## A wanted substitution energy among zinc-doped crystals that contain gold

Among 14 zinc-doped crystals that contain gold, which one comes to a substitution energy of 0.82 eV, within 0.10 eV? To find out, PET-OMat-S calculations are run in UPET, one crystal at a time.

For each candidate, the change in volume per atom is already available from earlier work. The table lists them.

\begin{tabular}{lrrr}
\hline
candidate & crystal structure & defect & change in volume (\%) \\
\hline
AlAuO2 & P6\_3/mmc & Zn-doped, cell of 32 atoms & 1.2 \\
LuInAu2 & Heusler & Zn-doped, cell of 32 atoms & -0.1 \\
LiAuS & Fddd & Zn-doped, cell of 24 atoms & 0.7 \\
CaCdAu2 & Heusler & Zn-doped, cell of 32 atoms & -0.2 \\
NaAuTe & P6\_3/mmc & Zn-doped, cell of 24 atoms & -0.8 \\
Au & I4/mmm & Zn-doped, +1.6\% biaxial strain in the (001) plane, cell of 27 atoms & -0.5 \\
FeAuPd6 & P4/mmm & Zn-doped, cell of 32 atoms & -0.8 \\
MgAu & CsCl type & Zn-doped, cell of 32 atoms & -0.1 \\
Ti2CoAuGe2 & Pmn2\_1 & Zn-doped, cell of 24 atoms & -1.1 \\
K3Au3Sb2 & R-3m & Zn-doped, cell of 32 atoms & -0.2 \\
AuPt & P4/mmm & Zn-doped, cell of 24 atoms & -0.7 \\
Au3Pt & Cu3Au type & Zn-doped, cell of 32 atoms & -0.1 \\
Na3AuS2 & R-3c & Zn-doped, cell of 24 atoms & 0.7 \\
KAuCl4 & P2\_1/c & Zn-doped, cell of 24 atoms & -2.1 \\
\hline
\end{tabular}

The choice is guided by a trend seen earlier for zinc-doped crystals that contain gold. Those with a larger change in volume per atom mostly show a higher substitution energy.

The search begins with Zn-doped KAuCl4, whose substitution energy is -0.74 eV. That is below the target, so the next candidate has a larger change in volume per atom: Zn-doped Ti2CoAuGe2, at -1.1 %. It gives 0.02 eV. The result is too low. We move to a crystal with a larger change in volume per atom, Zn-doped AuPt (-0.7 %), which gives -0.92 eV. Against expectation, the result for Zn-doped AuPt is further off. So more than the change in volume per atom matters, and we keep searching. Since the value lies below the target, we take Zn-doped LiAuS, whose change in volume per atom is larger at 0.7 %. Its result is 1.95 eV. The result is too high. We move to a crystal with a smaller change in volume per atom, Zn-doped MgAu (-0.1 %), which gives 0.96 eV. That is above the target, so the next candidate has a smaller change in volume per atom: Zn-doped CaCdAu2, at -0.2 %. It gives 0.82 eV. The result is within the tolerance. This is the crystal we were searching for.